# A screen of crystals that contain aluminium by Young's modulus

Using GFN1-xTB in tblite 0.8.0, we calculate the Young's modulus of 12 crystals that contain aluminium one by one until one reaches 81.8 GPa, within 1.0 GPa.

Earlier calculations give the volume per atom for every candidate, as listed below.

```
candidate	volume per atom (Å³)
Al5As2P3 (R3m)	21.49
Al5InP6 (C222)	22.29
Al2AsP (C2)	21.46
Al3Ga3SbAs5 (P3m1)	23.57
Al3As2P (Imm2)	21.50
Al5InP6 (Cm)	22.29
Al4Ga3InAs2P6 (Pm)	22.43
Al2GaAs3 (Imm2)	22.44
AlGa4SbAs4 (R3m)	24.54
AlIn6As2P5 (R3m)	25.92
AlGa4InAs6 (Cm)	23.78
Al2AsP (I-42d)	21.45
```

To choose among the candidates, we use what earlier results for crystals that contain aluminium show: a larger volume per atom mostly comes with a lower Young's modulus. The search starts with AlGa4SbAs4, which gives 65.7 GPa. Because this is too low, we try Al2GaAs3, which has a smaller volume per atom (22.44 Å³), and obtain 74.6 GPa. That is too low, so the next candidate has a smaller volume per atom: Al3As2P, with 21.50 Å³. It gives 82.4 GPa. The search ends with this crystal, after three runs.